# Finding the pressure at which MgZnSn2O4 (P4/nmm) reaches a target density

Target: a density of 6.008 g/cm³ for MgZnSn2O4 (P4/nmm), within 0.020 g/cm³. Setting to vary: pressure. Each value is calculated with PBE+D3(BJ) in the unnamed code. The available settings are 0, 1, 2, 3 and 4 GPa. No other values can be run.

The first run is at 0 GPa. It gives 5.532 g/cm³. The current result is too low. We know that pressure raises the density. So we move to 2 GPa. The result there is 5.793 g/cm³. The linear estimate from the last two runs is about 3.6 GPa. We take 4 GPa, the closest available setting. The result is 6.001 g/cm³. This meets the target of 6.008 g/cm³. The search took three runs.